Finding the thickness of a film with (100) faces that gives Nb8Au (I4/mmm) a chosen mean nearest-neighbour distance

This section searches for the thickness of a film with (100) faces that gives Nb8Au (I4/mmm) a mean nearest-neighbour distance of 2.688 Å, within 0.004 Å, using PBEsol in the unnamed plane-wave code. In this workflow the setting can take the values 4.8, 9.7, 14.5 and 19.3 Å and nothing in between.

We start at 9.7 Å and obtain 2.730 Å. The result lies above the target. A second run at 14.5 Å is needed to find the direction, and it gives 2.763 Å. Since the last step went the wrong way, we switch to 4.8 Å and get 2.690 Å. With that, the target is reached within the tolerance and the workflow stops.